### Search over strain along [001] under uniaxial stress for a given uniaxial stress of Al2Au (antifluorite)

This part of the data set records a search for the strain along [001] under uniaxial stress that brings the uniaxial stress of Al2Au (antifluorite) to 0.524 GPa, to within 0.100 GPa, using calculations with PBEsol in GPAW. Calculations in this data set can be run only at -1.5, -0.75, +0.75 and +1.5 %, and no intermediate settings are available.

A first calculation at -1.5 % returns -1.175 GPa. The result up to here was too low. Given that more stretching needs more tensile stress, the appropriate next setting was +0.75 %, and it gave 0.568 GPa. With this the search was complete, since the result is within the tolerance.